Calculations with VASP at the rev-vdW-DF2 level are applied to 15 point defects in crystals that contain selenium, one at a time, to find a crystal whose change in volume per atom is −3.21 % within 0.20 %. Previous calculations have established the distance to the site's neighbours for each candidate, and the table that follows gathers these results.

| candidate | crystal structure | defect | mean distance to neighbours (Å) |
|---|---|---|---|
| InSe | P-6m2 | Cl-doped, cell of 32 atoms | 2.76 |
| GaInSeS | R3m | N-doped, cell of 32 atoms | 2.14 |
| Bi2SeO5 | Aem2 | Hf-doped, cell of 32 atoms | 2.08 |
| NbSe2 | P6_3/mmc | P-doped, cell of 24 atoms | 2.45 |
| W2Te2SeS | P3m1 | 25% Sb | 2.85 |
| TaMoSe4 | P-6m2 | W-doped, cell of 24 atoms | 2.55 |
| HfTaSe4 | P-3m1 | Nb-doped, cell of 24 atoms | 2.64 |
| Pt2TeSe3 | P3m1 | 12.5% Fe | 2.49 |
| ZrSe2 | CdI2 type | Te-doped, cell of 27 atoms | 2.79 |
| W4Te7Se | Pm | Fe-doped, cell of 24 atoms | 2.61 |
| NbWTeSe3 | P3m1 | P-doped, −1% biaxial strain in the (0001) plane, cell of 24 atoms | 2.40 |
| Ge4TeSeS2 | Pm | 12.5% P | 2.45 |
| PtTeSe | P-3m1 | 12.5% Bi | 2.75 |
| TaWSe3S | P3m1 | Bi-doped, cell of 24 atoms | 2.99 |
| Ge4TeSe2S | Pm | 25% Ga | 2.77 |

Earlier results for point defects in crystals that contain selenium point to a common trend: where the distance to the site's neighbours is larger, the change in volume per atom is mostly larger as well. This relation guided the choice of candidates.

1. Calculated first, Nb-doped HfTaSe4 has a change in volume per atom of −0.03 %.
2. The value lies above the target, which points to a candidate whose distance to the site's neighbours is smaller. For N-doped GaInSeS, with 2.14 Å, the result is −2.13 %.
3. Because the last value is too high, Hf-doped Bi2SeO5 is chosen next for its smaller distance to the site's neighbours of 2.08 Å, yielding −3.35 %.

As this result meets the target within the tolerance, this crystal is the one being looked for, and the search was complete after three runs.